## Finding the biaxial strain in the (11-20) plane that gives ZnO (wurtzite) the wanted band gap

The question addressed here is at which biaxial strain in the (11-20) plane the band gap of ZnO (wurtzite) reaches 2.167 eV, within 0.007 eV, and calculations with GPAW at the GLLB-SC level are used to answer it. Before these calculations, all structures were relaxed using PBE. Because runs can be performed only at -1, 0, +1 and +2 %, the discussion that follows is confined to these settings.

Starting at 0 %, one obtains 2.242 eV. The result exceeds the target, but one run alone does not reveal which way to move, so a further calculation at -1 % follows and gives 2.243 eV.

As the previous step moved away from the target, the search turns to the opposite side, at +2 %, where the result is 2.095 eV. The last two results, joined by a straight line, point to a setting of about +0.5 %. The nearest one, +1 %, gives 2.171 eV. The result is therefore close enough to the target, and the search concluded after four runs.

The following table gathers all of the runs just described, kept in their original sequence.

```
strain (%)  band gap (eV)
0                   2.242
-1                  2.243
2                   2.095
1                   2.171
```